This section follows a search through 13 sheets that contain tungsten for an electron affinity of 4.089 eV, with a tolerance of 0.020 eV, where each candidate was calculated in turn with LDA in GPAW.

Known from earlier work, the mean nearest-neighbour distance of each candidate appears in the table below.

```
candidate                   form  mean nearest-neighbour distance (Å)
W3MoTe8             single layer                                2.685
Cu2WS4              single layer                                2.233
WSe2                    3 layers                                2.507
WTeSe                   2 layers                                2.574
WMoSe3S             single layer                                2.437
WMo3Te8             single layer                                2.682
WTe2                single layer                                2.688
W2SeS3              single layer                                2.400
WMoSeS3             single layer                                2.396
NbReW2S8            single layer                                2.377
WS2        turned 180°, S over S                                2.384
WMo3Se2S6           single layer                                2.394
WSeS                    4 layers                                2.427
```

Since earlier results for sheets that contain tungsten mostly pair a larger mean nearest-neighbour distance with a smaller electron affinity, candidates were chosen with this in mind. The first calculation, for WMo3Se2S6, gives an electron affinity of 4.140 eV. To bring the value down, the search moves to a larger mean nearest-neighbour distance and takes WSeS (2.427 Å), which gives 3.878 eV. A linear estimate based on the last two results suggests a mean nearest-neighbour distance of about 2.400 Å. The nearest remaining candidate is W2SeS3, at 2.400 Å, with a result of 3.839 eV. The value for W2SeS3 runs counter to the rule of thumb and moves away from the target, so the mean nearest-neighbour distance alone does not settle the matter, and the search continues. To raise the value, the search moves to a smaller mean nearest-neighbour distance and takes WMoSeS3 (2.396 Å), which gives 4.100 eV. The value is close enough to 4.089 eV to identify this crystal as the one sought, after four runs.